Question: which of 12 crystals of space group P-6m2 has a mean nearest-neighbour distance of 2.883 Å, within 0.040 Å? The mean nearest-neighbour distance is calculated with PBE in SIESTA, one candidate at a time. Each candidate is listed with its mean atomic mass, which is already known.

| candidate | mean atomic mass (u) |
|---|---|
| NiRu5 | 94 |
| ZrHfNi6 | 78 |
| Ni2BiSb | 112 |
| Li2NbAgO4 | 35 |
| BaAlPt | 120 |
| TaAlW | 131 |
| BaHgBi | 182 |
| WMo6C7 | 60 |
| Sc2Zn2P2C | 42 |
| SrCdSi | 76 |
| MgSiN2 | 20 |
| VMo2N3 | 47 |

Earlier results for crystals of space group P-6m2 show that those with a higher mean atomic mass mostly have a larger mean nearest-neighbour distance. This guides the choice of candidates.

1. The first candidate is VMo2N3. Its mean nearest-neighbour distance comes out as 2.134 Å.
2. The result is too low. BaAlPt, with a higher mean atomic mass of 120 u, follows and gives 2.869 Å.

This is within the tolerance of the target, so this crystal is the one sought.